### WTeS (P-3m1): the number of layers at which a target minimum direct gap is reached

Sought is the number of layers at which WTeS (P-3m1) has a minimum direct gap of 1.669 eV (within 0.004 eV). Calculations with PBE+D3(BJ) in GPAW are used for this. Only the settings 1, 2, 3 and 5 layers can be used for the runs.

First, 2 layers is tried. This gives 1.661 eV. This is too low, and with one run it is not yet known which way to go. A second run is made at 5 layers, giving 1.479 eV. The last step went the wrong way, so 1 layer, on the other side, is tried next. It gives 1.671 eV. This result is accepted, as it falls within the tolerance of the target. The search required three runs.

The runs described in this section are listed below in chronological order.

| layers | minimum direct gap (eV) |
|---|---|
| 2 | 1.661 |
| 5 | 1.479 |
| 1 | 1.671 |